**Finding the biaxial strain in the (10-10) plane that gives MgZn4O5 (R3m) the wanted strain normal to the plane**

We want to find the biaxial strain in the (10-10) plane at which MgZn4O5 (R3m) has a strain normal to the plane of -2.175 %, give or take 0.200 %. To find it, we run PBEsol in VASP. We can only run the calculation at a fixed set of settings, namely -2, -1, +1 and +2 %.

The first run, at -1 %, gives 1.111 %.

The value so far is too high. We know that a crystal that is stretched in a plane usually gets thinner across it, so the next setting should lie on the side that corrects this. That points to +2 %, which gives -2.201 %.

This is close enough to the target of -2.175 %, and we can stop.